I want the Debye temperature of Li3PS4 (I-42m) to come to 164.70 K, within 5.00 K, and I search for the share of S replaced by Se that achieves this with SevenNet-0+D3(BJ) calculations in SevenNet 0.13.0. Keep in mind that the calculations cover just 25, 50, 75 and 100 %. Values in between were not computed.

My first run, at 25 %, gives 196.27 K. Because the first setting was already the last one available in its direction, a value that is too high leaves me with one side to search. I pick 50 % and obtain 179.26 K. Drawing a straight line through the last two results, I expect the target near 71 %. I run the closest available setting, 75 %, and get 154.53 K. Neither 50 % nor 75 % gives a result within the tolerance, although they are neighbours and 164.70 K lies between their results. There is no setting in between to try. The closest is 75 %, at 154.53 K, and a straight line between the two results suggests about 65 %.